Finding the strain along [001] under uniaxial stress that gives K4PbI6 (Pbam) the wanted band gap

To find the strain along [001] under uniaxial stress for which the band gap of K4PbI6 (Pbam) equals 2.93 eV within 0.01 eV, we run a series of PBEsol calculations in VASP. We can run calculations at 0, +1, +2 and +3 %, and at no other settings.

At 0 %, the starting point, the result is 3.04 eV. With the first run already at an end of the range and its value too high, there was just one direction left to go. Moving that way to +2 % gave 2.94 eV. At +2 % the result of 2.94 eV is close enough to 2.93 eV, so we stop here after two runs.